At which pressure does AlInO3 (cubic perovskite) reach a density of 6.058 g/cm³, to within 0.010 g/cm³? This is settled by revPBE calculations run in SIESTA. Only 0, 2, 4, 6 and 8 GPa are available as settings for the runs.

At 0 GPa, the first calculation returns 6.018 g/cm³. With the value too low and the fact that pressure raises the density, 2 GPa is the next setting to run. It yields 6.086 g/cm³. No setting meets the tolerance. 0 GPa and 2 GPa are neighbours and bracket 6.058 g/cm³, yet both miss. The nearer one is 2 GPa, with 6.086 g/cm³. Linear interpolation puts the target at roughly 1.2 GPa.